I searched for the isotropic strain that gives CaF2 (fluorite) a band gap of 7.6 eV, accepting a deviation of 0.1 eV. All runs used PBE with the unnamed plane-wave code. Please keep in mind that only -5.95, -5.15, -2.1 and 0 % can be computed. Intermediate settings are not accessible.

At -5.15 %, the calculation gives 8.1 eV. That is too high, and a single run does not show which way to go, so the next run was at -5.95 %. It gave 8.3 eV. Linearly, the target would be reached at about -3.15 %. The nearest setting available is -2.1 %, and it yields 7.5 eV. This meets the target within the tolerance. The search is complete after three runs.